This part asks at which pressure the minimum direct gap of AsS (C2/c) comes to 1.99 eV, with a tolerance of 0.03 eV. To answer this, calculations were run with TASK in VASP. For the relaxation of the crystal structures, rev-vdW-DF2 was used, a different method from the one behind these values. It should be kept in mind that runs are possible only at 0, 1.5, 3 and 4.5 GPa.

The first run, at 4.5 GPa, gives 1.67 eV. Since the first result was too low and it came from the setting at the very end of the range, the search had to move in the only direction left. This led to 3 GPa, which gave 1.79 eV. The last two results suggest, using a straight line, that the target lies at about 0.5 GPa. The run at 0 GPa, the nearest available setting, gives 2.27 eV. A linear estimate from the last two runs gives about 1.8 GPa. The next run is therefore made at 1.5 GPa, the nearest available setting, and gives 1.97 eV. Since this lies within the tolerance, no further runs are needed.